## Search over biaxial strain in the (0001) plane for a target density in AuPt (WC type)

Calculations with PET-OMAD-S in UPET determine at which biaxial strain in the (0001) plane the density of AuPt (WC type) comes to 20.06 g/cm³ within 0.02 g/cm³. The available settings are limited to 0, +0.75, +1.5 and +2.25 %.

The first run, at 0 %, gives 20.37 g/cm³. So far the result is too high. From physics, stretching a crystal usually lowers its density. This points to +1.5 %, and the run gives 20.17 g/cm³. A linear estimate from the last two runs places the target near +2.33 %. We run the closest available setting, +2.25 %, and obtain 20.06 g/cm³. This satisfies the tolerance, and the search concludes.

The next table records the complete sequence of runs described in this section, in the order in which we made them.

| strain (%) | density (g/cm³) |
|---|---|
| 0 | 20.37 |
| 1.5 | 20.17 |
| 2.25 | 20.06 |